This memo tracks a search: for Ta2O5 (Cmmm), what biaxial strain in the (100) plane brings the maximum zone-centre phonon frequency without LO shift to 848 cm⁻¹ within 3 cm⁻¹? Each run uses PBE in VASP 6.6.1. For this study, runs are limited to -2, -1, 0, +1 and +2 %, with nothing in between.

First up is +1 %, giving 817 cm⁻¹. That is too low, and one run does not show which way to move, so the second run goes at +2 %. It gives 803 cm⁻¹. A linear estimate from the last two points puts the target near -1.2 %, so we run the closest setting, -1 %, and get 850 cm⁻¹. Close enough to the target of 848 cm⁻¹, so we are done after three runs.